**Finding a crystal with a target density of states near the Fermi level among crystals of space group Pmm2**

We search among 10 crystals of space group Pmm2 for a crystal with a density of states near the Fermi level of 0.265 states/eV per atom, within 0.020 states/eV per atom. We calculate the density of states near the Fermi level for one candidate at a time with revPBE in GPAW. The crystal structures come from a prior relaxation with PBEsol. For every candidate, the mean atomic mass is already known and appears in the table below.

| candidate | mean atomic mass (u) |
|---|---|
| ZrGeSnC | 74 |
| MgCrPBr | 47 |
| TiPbTeO2 | 83 |
| HfTi | 113 |
| AlBSbN | 43 |
| AlGaSbN | 58 |
| Ge2SnPb | 118 |
| Li2TiPbSe4 | 73 |
| Ru5Re3 | 133 |
| MnFeNi3Pd3 | 76 |

Earlier results for crystals of space group Pmm2 show that those with a higher mean atomic mass mostly have a higher density of states near the Fermi level, and this guides the choice of candidates.

The first candidate is HfTi, whose density of states near the Fermi level comes out at 0.877 states/eV per atom.

Since the result is too high, the next candidate has a lower mean atomic mass. AlBSbN (43 u) gives 0.279 states/eV per atom.

The value matches the target of 0.265 states/eV per atom within the tolerance, so this crystal ends the search after two runs.